## Finding the biaxial strain in the (100) plane at which Zr2CN (P4/mmm) reaches a target volume per atom

The aim of this part is to find the biaxial strain in the (100) plane at which the volume per atom of Zr2CN (P4/mmm) reaches 12.6 Å³, to within 0.1 Å³, using PET-MAD-S 1.6 calculations in UPET 0.3.1. Only the settings -1.5, 0, +1.5 and +3 % were available for the runs.

I started with a run at +3 %, which gives 13.2 Å³.

It is known that stretching a crystal usually gives it more volume. As the current value was too high, this pointed towards +1.5 %, and that run returned 12.9 Å³.

Drawing a straight line through the last two results, the target would be reached at about 0.0 %. The closest setting available is 0 %, and it gives 12.6 Å³.

This value is sufficiently close to the target, and so no further runs were needed.